The biaxial strain in the (001) plane at which the volume per atom of In4SbAsP2 (P-4m2) equals 28.65 Å³, to within 0.04 Å³, is found by calculations in VASP with PBEsol. Admissible settings: -1.5, -0.75, 0, +0.75 and +1.5 %. No intermediate values can be computed.

The search begins at 0 %, where the value is 28.27 Å³.

The current result is too low. It is known that stretching a crystal usually gives it more volume. The search therefore moves to +1.5 %, which yields 28.64 Å³.

The tolerance is met, so no further run is needed.